Using PBEsol in Quantum ESPRESSO, we calculate the band gap of 12 crystals that contain zinc one by one until one reaches 2.58 eV within 0.10 eV. Known mean nearest-neighbour distance of the candidates, from earlier calculations:

| candidate | mean nearest-neighbour distance (Å) |
|---|---|
| ZnPbSe2 (R3m) | 2.560 |
| ZnSiN2 (Pna2_1) | 1.814 |
| ScZnAlSnN4 (Pm) | 1.982 |
| MgZnPI (Pmm2) | 2.471 |
| Zn2SeS (P-6m2) | 2.566 |
| Zn3Au (R-3m) | 2.668 |
| ZnRe (CsCl type) | 2.601 |
| ZnCd2TeS2 (P3m1) | 2.512 |
| MgZnCd2Se4 (P222_1) | 2.524 |
| ZnCd3Se4O12 (P-1) | 1.831 |
| ZnPb3Se2S2 (Cm) | 2.562 |
| ZnPtTeSe (P4/mmm) | 2.695 |

Among crystals that contain zinc, a larger mean nearest-neighbour distance has mostly gone with a smaller band gap in earlier results, and the choice follows this. Starting with ZnRe, we obtain a band gap of 0.00 eV. The result is below the target, so the next candidate has a smaller mean nearest-neighbour distance. ScZnAlSnN4, at 1.982 Å, gives 0.81 eV. This is too low, so next is a crystal with a smaller mean nearest-neighbour distance: ZnSiN2, with 1.814 Å. It gives 3.42 eV. The last two results, joined by a straight line, point to a mean nearest-neighbour distance near 1.868 Å. Among those left, ZnCd3Se4O12 at 1.831 Å is closest, and it gives 3.24 eV. The search has ended without a match. The results so far and the search rule put the wanted mean nearest-neighbour distance between 1.831 Å and 1.982 Å, but no untried candidate falls in that range. The closest result came from ZnCd3Se4O12, with 3.24 eV.